On the share of In replaced by Al needed for a given density in ScInN2 (Cm)

At which share of In replaced by Al does the density of ScInN2 (Cm) reach 6.5 g/cm³, within 0.1 g/cm³? Calculations with r2SCAN in VASP answer this. Runs could be performed at 0, 33.3, 66.7 and 100 % and at no other settings.

The search begins at 33.3 %, which gives 5.8 g/cm³. The value falls short of the target, and with only one run the direction is unknown. A second run at 66.7 % gives 5.0 g/cm³. On a straight line through the two latest results, the target falls at about 4 %, and the run at 0 %, the nearest available setting, gives 6.5 g/cm³. Since this is within the tolerance of the target value, the search was complete after three runs.

In the table that follows, the runs discussed above are given in chronological order.

<table>
<tr><th>share replaced (%)</th><th>density (g/cm³)</th></tr>
<tr><td>33.3</td><td>5.8</td></tr>
<tr><td>66.7</td><td>5.0</td></tr>
<tr><td>0</td><td>6.5</td></tr>
</table>